## Screening crystals that contain manganese for a set value of Fermi velocity

Goal: find which of 8 crystals that contain manganese has a Fermi velocity of 2.663 ×10⁵ m/s, within 0.200 ×10⁵ m/s. Candidates are calculated one at a time with MS2 in GPAW 26.7.0. The candidates and their known mean atomic masses are listed below.

```
candidate,structure,mean atomic mass (u)
Mn3Al,Fm-3m,47.9
Mn3Ge,Cu3Au type,59.4
MnZn,CsCl type,60.2
MnHg,CsCl type,127.8
MnPd,CsCl type,80.7
Mn2TeSe,P4/mmm,79.1
MnNi3,Cu3Au type,57.8
MnAu2Sn,Heusler,141.9
```

In earlier results for crystals that contain manganese, the Fermi velocity is mostly higher where the mean atomic mass is higher. This is used to pick candidates.

Run 1, MnZn: 3.524 ×10⁵ m/s.

This is too high, so next is a crystal with a lower mean atomic mass: Mn3Al, with 47.9 u. It gives 2.699 ×10⁵ m/s.

This is the crystal that was looked for, and the search ends.